**Finding the pressure that gives AlGaB2N4 (R3m) a wanted c-axis lattice thermal conductivity at 300 K**

Here we search for the pressure that gives AlGaB2N4 (R3m) a c-axis lattice thermal conductivity at 300 K of 23.9 W/(m K), within 0.3 W/(m K), using PET-OMAD-S in UPET 0.3.1. Keep in mind that runs can be done at 0, 3, 6 and 9 GPa and nowhere in between.

At 0 GPa, the first result is 19.5 W/(m K).

The first result, taken at an end of the range, was too low. That leaves settings on one side only, so we go on with 6 GPa, which yields 24.0 W/(m K). This meets the target within the tolerance, and the search ends.